## Finding the share of S replaced by Se that gives MoS2 (R3m) a target volume per atom

At which share of S replaced by Se does the volume per atom of MoS2 (R3m) reach 19.52 Å³, within 0.06 Å³? I answer this with PBE+D3(BJ) calculations in VASP. My calculations cover 0, 25, 50, 87.5 and 100 % and nothing else.

The run at 100 % comes first and gives 19.70 Å³.

At the extreme setting used first, the computed value is too high. The remaining settings lie on a single side, and 50 % is taken next. It gives 18.57 Å³.

A linear estimate gives about 92 %. The nearest setting to that is 87.5 %, where the result is 19.40 Å³.

Between 87.5 % and 100 % there is no further setting to try, and the target of 19.52 Å³ lies between their results. Neither result is within the tolerance, so I report the closer one, 87.5 %, with 19.40 Å³. Linear interpolation suggests the target would be reached at about 93 %.

All runs mentioned so far are summarized below, in the order they were done.

| share replaced (%) | volume per atom (Å³) |
|---|---|
| 100 | 19.70 |
| 50 | 18.57 |
| 87.5 | 19.40 |